Looking through crystals that contain zinc for the right mean nearest-neighbour distance

To find which of 11 crystals that contain zinc has a mean nearest-neighbour distance within 0.02 Å of 2.29 Å, I calculated the candidates in turn with PET-MAD-S 1.6, using UPET 0.3.1.

For guidance I used the known mean atomic mass of each candidate, given in this table.

<table>
<tr><th>candidate</th><th>structure</th><th>mean atomic mass (u)</th></tr>
<tr><td>ZnS</td><td>P6_3mc</td><td>48.72</td></tr>
<tr><td>Zn3Be2Te3SeS</td><td>Pm</td><td>70.80</td></tr>
<tr><td>Zn4Cd8Te4Se5S3</td><td>P1</td><td>90.09</td></tr>
<tr><td>ZnAl4Ag2Pd</td><td>Amm2</td><td>61.93</td></tr>
<tr><td>Zn3HgSe4</td><td>Cm</td><td>89.08</td></tr>
<tr><td>Zn2GaCuS4</td><td>I-42m</td><td>49.03</td></tr>
<tr><td>Zn5CdO6</td><td>Cm</td><td>44.61</td></tr>
<tr><td>ZnCd3Se4</td><td>Cm</td><td>89.81</td></tr>
<tr><td>ZnCd3Te3Se</td><td>R3m</td><td>108.05</td></tr>
<tr><td>ScZnInO4</td><td>R3m</td><td>41.31</td></tr>
<tr><td>VZn2Al</td><td>P4/mmm</td><td>52.17</td></tr>
</table>

From what we already know about crystals that contain zinc, a larger mean nearest-neighbour distance usually comes with a higher mean atomic mass. That guided the next pick.

First up was ScZnInO4, at 2.03 Å. Too low. Next I took ZnAl4Ag2Pd, whose mean atomic mass is higher (61.93 u), and got 2.64 Å. Joining the last two results with a straight line, I expected the target at a mean atomic mass of roughly 50.10 u. So I took Zn2GaCuS4 (49.03 u) and got 2.30 Å. So this is the crystal I was looking for, and I stopped after three runs.